# Crystals that contain bromine screened for a target band gap

From a set of 12 crystals that contain bromine, a crystal with a band gap of 5.16 eV (tolerance 0.20 eV) is sought. The calculations are carried out with PBE in Elk 10.4.9, for one candidate at a time. Relaxation of the crystal structures had been carried out beforehand with PBEsol. The mean atomic mass of each candidate is already known and is listed below.

| candidate | structure | mean atomic mass (u) |
|---|---|---|
| CsBrF | I4/mmm | 77 |
| Cs3BrCl2 | Immm | 92 |
| LiBr | CsCl type | 43 |
| BaSrBrN | R3m | 80 |
| CsScBr2Cl | P4/mmm | 75 |
| NaBrF | I4/mmm | 41 |
| NaMgHBr2 | Pmmm | 42 |
| Li2BrCl | P3m1 | 32 |
| CsGeBr3 | R3m | 89 |
| CsRbSnI3Br3 | C2 | 106 |
| LiBr | rock salt | 43 |
| Cd2AsBr | P3m1 | 95 |

Previous results for crystals that contain bromine suggest that the band gap is mostly smaller when the mean atomic mass is higher, and the candidates are chosen accordingly. Calculated first, Cd2AsBr gives a band gap of 0.00 eV. This lies below the target. With its lower mean atomic mass of 32 u, Li2BrCl is calculated next and gives 5.21 eV. The deviation from the target is within the tolerance, which identifies this crystal as the one sought.